### Which biaxial strain in the (001) plane brings TiW (P2_1/m) to the target density?

This part looks for the biaxial strain in the (001) plane that gives TiW (P2_1/m) a density of 11.80 g/cm³, within 0.01 g/cm³. All runs use r2SCAN in the unnamed plane-wave code. The settings we can compute are limited to 0, +0.5, +1 and +1.5 %.

Our first run is at 0 % and gives 11.94 g/cm³. With the value too high at this point, the physics helps: stretching a crystal usually lowers its density. Following that, the next setting is +0.5 %, which gave 11.89 g/cm³.

Drawing a straight line through the last two results puts the target at about +1.40 %. We run at +1.5 %, the closest setting available, and get 11.80 g/cm³. This meets the target of 11.80 g/cm³ within the tolerance, so no further runs are needed.